The task is to find a crystal with a maximum zone-centre phonon frequency without LO shift of 1449 cm⁻¹, within 20 cm⁻¹, among 13 crystals of four elements. Calculations run one by one with PBEsol in VASP.

For each candidate, the volume per atom is already known from earlier calculations. The values are:

| candidate | structure | volume per atom (Å³) |
|---|---|---|
| NaIO2F2 | Cmcm | 15.550 |
| MgZrTlIr | F-43m | 17.984 |
| GaIn4As4P | I-4m2 | 26.514 |
| Cu2SiSeS2 | Imm2 | 18.180 |
| PbSbS2Br | C2/m | 27.545 |
| Zn3Cd3SeS5 | P3m1 | 22.470 |
| NaCuHgTe2 | P-4m2 | 27.817 |
| Zn3Cd3Se5S | P3m1 | 24.675 |
| LiAgSnN2 | P-4m2 | 13.764 |
| ZnAu2SiSe4 | I-4 | 23.328 |
| GaInCu2S4 | I-42m | 19.468 |
| LiAlC2O6 | R-3 | 8.687 |
| Hf2NiPtSn2 | R3m | 19.644 |

Earlier results for crystals of four elements show a trend. Those with a larger volume per atom mostly have a lower maximum zone-centre phonon frequency without LO shift. This guides the choice of the next candidate.

The search starts with NaCuHgTe2, which gives 234 cm⁻¹.

That is too low. Next comes a crystal with a smaller volume per atom: LiAgSnN2, at 13.764 Å³. It gives 571 cm⁻¹.

The result is below the target. LiAlC2O6 has a smaller volume per atom (8.687 Å³) and is tried next. It gives 1446 cm⁻¹.

This is the crystal that was looked for. The search ends here.